Finding the pressure that sets the lattice parameter c of AlGaAsP (Pmm2)

Task: find the pressure at which AlGaAsP (Pmm2) has a lattice parameter c of 5.492 Å, within 0.005 Å. The runs use PBEsol in VASP. The available settings are 0, 1.5, 3 and 4.5 GPa, and no others.

At 0 GPa, the first run gives 5.560 Å. So far the value is too high. Since pressure usually shortens the lattice parameters, we move to 1.5 GPa. The result is 5.526 Å. Draw a straight line through the last two results. It meets the target near 3.0 GPa. So the next run is at 3 GPa, which gives 5.493 Å. This is within the tolerance of the target value. We stop here after three runs.